Among 11 crystals of space group P6_222, we look for a band gap of 2.029 eV, allowing a tolerance of 0.200 eV. The band gap is computed with AM05 in VASP, one candidate at a time.

The table below lists the known mean atomic mass of every candidate.

```
candidate  mean atomic mass (u)
CO2                          15
SnO2                         50
WPb2                        199
TiO2                         27
GeO2                         35
MoPb2                       170
TaAl2                        78
SiO2                         20
MoC2                         40
WC2                          69
MoSn2                       111
```

The choice of the next candidate follows a tendency seen in earlier results for crystals of space group P6_222, where a higher mean atomic mass mostly goes with a smaller band gap.

1. The search begins with GeO2. Its band gap is 3.303 eV.
2. The result lies above the target. Moving to a higher mean atomic mass, we calculate WC2 (mean atomic mass 69 u) and find 0.000 eV.
3. The last two results define a straight line that reaches the target at a mean atomic mass of about 48 u. The nearest candidate still available is SnO2, with 50 u, and its result is 1.990 eV.

No further crystals need to be examined, since this one meets the target within the tolerance.